I wanted to find the biaxial strain in the (0001) plane at which Ga3Ni2 (P-3m1) has a volume per atom of 13.78 Å³ (tolerance 0.04 Å³), so I ran VASP with PBEsol at several settings. Any run I do has to be at one of -1, 0, +1 and +2 %, as no other settings are possible.

I started at 0 % and got 13.49 Å³.

The value so far was too low. Since stretching a crystal usually gives it more volume, I knew which side to go to, and the next run at +1 % gave 13.69 Å³.

That moved toward the target, though not enough. I continued to +2 % and got 13.89 Å³.

I ended without a setting that works. +1 % and +2 % are adjacent settings whose results bracket 13.78 Å³, yet both miss the tolerance. +1 % comes closest at 13.69 Å³, and interpolating linearly puts the target near +1.4 %.